**Finding the share of As replaced by P that gives Al3SbAs2 (I-4m2) the wanted density**

Using PET-OMat-S in UPET, we looked for the share of As replaced by P at which the density of Al3SbAs2 (I-4m2) comes to 3.66 g/cm³, allowing a deviation of 0.04 g/cm³. Calculations are available only at 0, 25, 50, 75 and 100 %, so the answer is limited to these settings.

The search began at 75 %, where the value is 3.29 g/cm³.

That falls short of the target. To learn which way to move, we ran a second calculation at 50 %, with a result of 3.47 g/cm³.

A straight line through the last two runs reaches the target at about 24 %. The nearest available setting is 25 %, which gives 3.64 g/cm³.

The target, 3.66 g/cm³, is thus reached within the tolerance after three runs, and the search ends.